### Setting the mean nearest-neighbour distance of LuNi2Si2 (I4/mmm) by adjusting the biaxial strain in the (001) plane

Which biaxial strain in the (001) plane brings the mean nearest-neighbour distance of LuNi2Si2 (I4/mmm) to 2.3993 Å, within 0.0010 Å? PBEsol calculations in VASP give the answer. Calculations can be done at -3, -2, -1 and 0 % and at no other settings.

The first run, at −2 %, gives 2.3931 Å. The current result is too low. This points to 0 %, because stretching a crystal usually moves its atoms apart, and the run at 0 % gives 2.4079 Å. Drawing a straight line through the last two results puts the target near −1.2 %. The closest available setting is −1 %, which gives 2.3998 Å. The target, 2.3993 Å, is reached within tolerance, so the search ends here after three runs.